The aim is to find the thickness of a film with (11-20) faces that brings the electron affinity of ZnHgTeSe (P3m1) to 4.595 eV, to within 0.020 eV. Calculations use PBEsol in VASP. Runs can only be done at 6.5, 8.6, 10.8 and 12.9 Å.

A first run at 6.5 Å returns 4.154 eV. Because the first run already sat at one end of the range and came out too low, the search can only move to one side. With 10.8 Å, the result is 4.490 eV.

That moved toward the target without reaching it. Further on, 12.9 Å gives 4.607 eV. This lies within the tolerance of the target, so the search ends after three runs.